Which of 15 films with (10-10) faces has an ionisation energy of 3.46 eV, within 0.20 eV? Calculations in GPAW 26.7.0 with HSE06@PBE answer this, one candidate after another. The geometries come from an earlier relaxation with PBE, a separate method.

The table below gives the band gap for each candidate. These values come from earlier calculations.

```
candidate             crystal structure                     film  band gap (eV)
AlAuO2(10-10)                  P6_3/mmc                    7.6 Å           1.15
CaLiAs(10-10)                     P-62m                    6.2 Å           1.06
Ga3InN4(10-10)                        –  11 Å, In at the surface           1.39
Cs2BrCl(10-10)                     R-3m                    5.9 Å           5.01
Zn4SeS3(10-10)                        –  13 Å, Se at the surface           2.72
Al5GaN6(10-10)                     P31m                   14.1 Å           4.16
CdS(10-10)                     wurtzite                   10.9 Å           2.29
GeC(10-10)                     wurtzite         16.9 Å, H-capped           3.35
HgTe(10-10)                      P3_121                   10.9 Å           1.47
LuF3(10-10)                       P-3m1                   13.4 Å           9.50
GaAs(10-10)                    wurtzite                   14.1 Å           1.24
Li3Al2GaO6(10-10)                  P31m                    4.6 Å           3.90
AlGa2In3As3P3(10-10)               P31m                   18.5 Å           1.28
LiMgP(10-10)                      P-62m                   22.7 Å           1.06
Rb2SnF6(10-10)                    P-3m1                   16.1 Å           7.56
```

Earlier results for films with (10-10) faces help here. In them, band gap and ionisation energy mostly increase together. The choice of candidate follows from this. We start with Cs2BrCl(10-10). The calculation gives 6.24 eV. This is above the target. A smaller band gap should help. Ga3InN4(10-10) has a band gap of 1.39 eV, and its result is 5.60 eV. The value is too high. We therefore choose a crystal with a smaller band gap. That crystal is CaLiAs(10-10), with 1.06 eV. It gives 3.45 eV. The value meets the target of 3.46 eV. The search ends with this crystal.